Goal: a band gap of 1.217 eV, within 0.080 eV, among 11 films that contain mercury. Candidates are run singly with PBEsol in VASP. The table lists the mean nearest-neighbour distance of every candidate, taken from earlier calculations.

\begin{tabular}{lrrr}
\hline
candidate & crystal structure & film & mean nearest-neighbour distance (Å) \\
\hline
ZnCdHgTe3(010) & Imm2 & 6.7 Å & 2.6950 \\
Hg3Te2Se(100) & I-4m2 & 9.1 Å & 2.6929 \\
Zn4HgTe5(11-20) & R3m & 4.4 Å & 2.5793 \\
Hg4TeSeS2(010) & Cm & 4.3 Å & 2.5232 \\
Ti2HgSn(110) & Pmmm & 4.8 Å & 2.6965 \\
MgZn2HgS4(11-20) & P3m1 & 7.8 Å & 2.3304 \\
Zn3HgS4(11-20) & P3m1 & 5.8 Å & 2.2935 \\
BaSrHgAs2(11-20) & P3m1 & 9.2 Å & 2.8360 \\
LaHg2(11-20) & P6/mmm & 7.5 Å & 3.0589 \\
Zn2In10Hg3(100) & – & 9 Å, Zn at the surface & 2.9328 \\
AlAuHg(001) & – & 9 Å, Hg at the surface & 2.7996 \\
\hline
\end{tabular}

Earlier results for films that contain mercury mostly pair a larger mean nearest-neighbour distance with a smaller band gap. The next candidate is chosen on that basis. Starting with Zn3HgS4(11-20), the calculated band gap is 2.142 eV. The value is too high. Hg4TeSeS2(010), whose mean nearest-neighbour distance is larger at 2.5232 Å, gives 1.241 eV. The target is met by Hg4TeSeS2(010): 1.241 eV.